## Search over biaxial strain in the (11-20) plane for a target band gap in TiO2 (P3_221)

This entry records the search for the biaxial strain in the (11-20) plane at which the band gap of TiO2 (P3_221) reaches 4.96 eV, within 0.01 eV. Each run is an HSE06 calculation performed in Quantum ESPRESSO 7.5. Relaxation of the crystal structures had been carried out beforehand with PBEsol. Calculations are available only at the following settings: -2.4, -1.2, 0, +1.2 and +2.4 %.

The initial setting is -2.4 %, and the corresponding result is 5.24 eV. At the extreme setting used first, the value was too high. This leaves only the settings on one side to be tried. The run at 0 % gives 5.07 eV. From the last two runs, a linear estimate puts the target at about +1.6 %. Of the settings available, +1.2 % lies closest, and there the result is 5.03 eV. The straight line defined by the last two runs meets the target at approximately +3.3 %. The next run is therefore made at +2.4 %, the nearest available setting, giving 4.96 eV. This is close enough to the target of 4.96 eV to satisfy the tolerance. The search therefore ends, having required four runs.